### Crystals that contain tin screened for a target maximum zone-centre phonon frequency without LO shift

From a set of 11 crystals that contain tin, a crystal with a maximum zone-centre phonon frequency without LO shift of 783.41 cm⁻¹ (tolerance 20.00 cm⁻¹) is sought. The calculations are carried out with PET-MAD-S 1.6 in UPET, for one candidate at a time.

For each candidate, the mean nearest-neighbour distance is available from earlier work and appears in the table below.

```
candidate,structure,mean nearest-neighbour distance (Å)
Si7Ge4Sn,Cm,2.390
Ru4SiSn3,R3,2.508
InAg2Sn,P-6m2,2.961
HfSnO4,Cmmm,2.068
Si2GeSnC2,I-4m2,2.066
LiCdAuSn,F-43m,2.912
SnP,I4mm,2.591
ZnSnBi2,R3m,2.791
Cd2SnTe3,I4/mmm,3.043
Si2Ge3Sn2C,R3m,2.296
Ge2SnTe2Se,P3m1,2.829
```

Previous results for crystals that contain tin suggest that the maximum zone-centre phonon frequency without LO shift is mostly lower when the mean nearest-neighbour distance is larger, and the candidates are chosen accordingly.

The first candidate is SnP, whose maximum zone-centre phonon frequency without LO shift comes out as 270.75 cm⁻¹. With the value too low, HfSnO4 is chosen next for its smaller mean nearest-neighbour distance of 2.068 Å. The calculation returns 777.23 cm⁻¹. This crystal therefore meets the target of 783.41 cm⁻¹ within the tolerance and is the one sought.